This search identifies, among 9 films with (0001) faces, a crystal whose band gap equals 8.02 eV within 0.20 eV, calculating one candidate at a time (r2SCAN, VASP 6.6.1).

The mean nearest-neighbour distance of each candidate is known from earlier calculations, as listed below.

```
candidate,crystal structure,film,mean nearest-neighbour distance (Å)
BaPb3(0001),R-3m,14.2 Å,3.373
La2O3(0001),P-3m1,5.9 Å,2.424
Hf(0001),hcp,7.5 Å,3.043
BeF2(0001),P3_121,10.4 Å,1.507
ZnSnO3(0001),R-3,14.0 Å,1.997
ScInO3(0001),R-3,19.1 Å,2.073
MoSi2(0001),P6_222,8.8 Å,2.493
WSi2(0001),P6_222,4.4 Å,2.528
SnO2(0001),P3_221,6.3 Å,1.974
```

Among films with (0001) faces, a larger mean nearest-neighbour distance has mostly gone with a smaller band gap in earlier results, and this guides the search. WSi2(0001) is tried first, with a band gap of 0.00 eV. Since the value lies below the target, we turn to BeF2(0001), whose mean nearest-neighbour distance is smaller at 1.507 Å. It gives 7.96 eV. This crystal meets the target of 8.02 eV, ending the search after two runs.